Matching a chosen bulk modulus among crystals that contain germanium: a worked exercise

Exercise: search 10 crystals that contain germanium for a bulk modulus of 231.5 GPa. The tolerance is 7.0 GPa. We calculate one candidate at a time with PBEsol in VASP. For each candidate, the volume per atom is known from earlier work. We list them here.

```
candidate,structure,volume per atom (Å³)
Si5Ge,I-4m2,20.4
In2SiGeO7,Cm,12.5
ZrPtGe2,P4/nmm,17.0
Si4GeC5,I-4,10.6
Si7GeC8,F-43m,10.5
SrGe2,CdI2 type,24.7
Hf2SiGeO8,Cmm2,10.4
TiSiGeSnO8,P1,18.7
MoGe,WC type,15.6
ScNbGe2O8,I-4m2,11.2
```

Earlier results give us a guide for crystals that contain germanium. In them, the volume per atom and the bulk modulus mostly move in opposite directions. So a larger volume per atom points to a lower bulk modulus.

1. A first calculation for In2SiGeO7 yields a bulk modulus of 132.5 GPa.
2. The last result lies below the target. We pick Si7GeC8, since its volume per atom of 10.5 Å³ is smaller. Its result is 216.8 GPa.
3. The result falls short of the target. The next candidate should have a smaller volume per atom. We take Hf2SiGeO8, whose volume per atom is 10.4 Å³, and obtain 233.9 GPa.

The tolerance is met. We have found the crystal after three runs.